Take 10 crystals that contain scandium. We're looking for a formation energy of -0.71 eV/atom, to within 0.02 eV/atom. We compute one candidate at a time, with AM05 in VASP.

The table below shows the volume per atom for each candidate. We have these from earlier calculations.

```
candidate	structure	volume per atom (Å³)
Sc3Ge2Cl	P-3m1	20.5
ScIrSi3	I4mm	16.0
ScAuSn	half-Heusler	22.0
Sc3Mn3Sn2	P-6m2	18.1
Sc2GeTe2Se2	I-4m2	25.7
ScPtSb	half-Heusler	20.9
ScPS4	I-4	23.8
Sc3Al3Ga2Ru	P-62m	17.3
Sc2BC2	I4/mmm	11.6
ScAuGe	half-Heusler	19.8
```

For crystals that contain scandium, a larger volume per atom mostly goes with a lower formation energy. That is what earlier results show. So it guides our choice.

1. Start with ScPtSb. It comes out at -1.17 eV/atom.
2. Too low. So next we want a smaller volume per atom. That's ScIrSi3, at 16.0 Å³. It gives -0.70 eV/atom.

That matches -0.71 eV/atom. This is the one. It took two runs.